The question here is what share of S replaced by O brings the mean nearest-neighbour distance of Li2S (antifluorite) to 1.9958 Å, within 0.0200 Å. Runs with AM05 in Quantum ESPRESSO 7.5 are used to find it. The data set contains runs for 0, 25, 50, 75 and 100 %, and for no other settings.

The search starts at 25 %, where the result is 2.2550 Å.

This is too high. With one run it is not yet clear which way to go, so a second run is made at 0 %. It gives 2.4623 Å.

The last two runs define a straight line that meets the target at about 56 %. The nearest setting available is 50 %, where the calculation gives 2.1858 Å.

A linear estimate from the last two runs gives about 84 %. The next run is therefore at 75 %, the nearest available setting, and the result is 2.1031 Å.

The last step went the right way but not far enough, so the next run is at 100 %, further on. It gives 1.9939 Å.

This is within the tolerance, and the search ends after five runs.